The task is to find, among 11 crystals that contain cadmium, one with an elastic constant C13 of 98.83 GPa within 1.00 GPa. Candidates are calculated one after another using PET-OMat-S in UPET 0.3.1.

Earlier calculations give the mean nearest-neighbour distance of each candidate, as listed in the table below.

| candidate | structure | mean nearest-neighbour distance (Å) |
|---|---|---|
| MgCdS2 | P3m1 | 2.4963 |
| CdSnAs2 | I-42d | 2.6720 |
| Zn2Cd3TeS4 | I-4m2 | 2.4969 |
| CdFe6Si | R-3m | 2.4023 |
| Cd7Pb | P4/mmm | 3.1919 |
| CdSnPbS3 | P3m1 | 2.8550 |
| Cd2Bi | P6/mmm | 3.0903 |
| Mg2BeCd2Te5 | R3m | 2.7210 |
| TiCdN2 | R-3m | 2.1929 |
| CdCuS2 | P3m1 | 2.3585 |
| CdPbTe2 | P3m1 | 2.9463 |

To guide the choice, we rely on earlier results for crystals that contain cadmium: where the mean nearest-neighbour distance is larger, the elastic constant C13 is mostly lower.

The first candidate is CdPbTe2, whose elastic constant C13 comes out at 20.41 GPa.

The value lies below the target, and the next choice is therefore TiCdN2, with a smaller mean nearest-neighbour distance of 2.1929 Å. Its result is 99.00 GPa.

That matches the target of 98.83 GPa within the tolerance, and the search is complete after two runs.